For HfO2 (P4_2/nmc), we searched for the biaxial strain in the (001) plane yielding a band gap of 4.341 eV within 0.010 eV, with each run calculated at the WC level in Elk. The geometries were taken from earlier relaxations performed with PBE. Runs can be carried out only at -0.75, 0, +0.75 and +1.5 %, with no intermediate settings.

The first run, at 0 %, gives 4.568 eV. This exceeds the target, so a second run at -0.75 % was needed to see which way to proceed, and it gives 4.575 eV. The direction proved wrong, so we continued at +1.5 %, on the opposite side, where the result is 4.337 eV. This agrees with the target of 4.341 eV within the tolerance, and the search therefore ends here. By interpolating between the calculated points, we estimate that exactly 4.341 eV is reached near +1.474 %.